# Searching crystals of space group Imm2 for a given minimum optical phonon frequency

Which of these 10 crystals of space group Imm2 has a minimum optical phonon frequency of 33.26 cm⁻¹, within 5.00 cm⁻¹? The minimum optical phonon frequency is calculated with PBE in VASP 6.6.1, one candidate at a time. Here are the candidates together with their mean nearest-neighbour distance, as found in earlier calculations.

| candidate | mean nearest-neighbour distance (Å) |
|---|---|
| NbVP2 | 2.446 |
| GaIn2P3 | 2.452 |
| In2Se3 | 2.597 |
| Zn5Te2SeS2 | 2.492 |
| GaIn2As3 | 2.557 |
| Al3Ga2As2P3 | 2.402 |
| Ga2SbAs2P | 2.494 |
| Nb2AsP | 2.565 |
| AlGa3InSb5 | 2.717 |
| GaIn2N3 | 2.044 |

The choice here is guided by earlier results for crystals of space group Imm2, where a larger mean nearest-neighbour distance has mostly come with a lower minimum optical phonon frequency.

The first candidate is NbVP2, and its minimum optical phonon frequency comes out as 192.04 cm⁻¹. That is too high, so the next candidate has a larger mean nearest-neighbour distance: AlGa3InSb5, with 2.717 Å. It gives 35.48 cm⁻¹. This is the crystal that was being looked for, so the search ends here.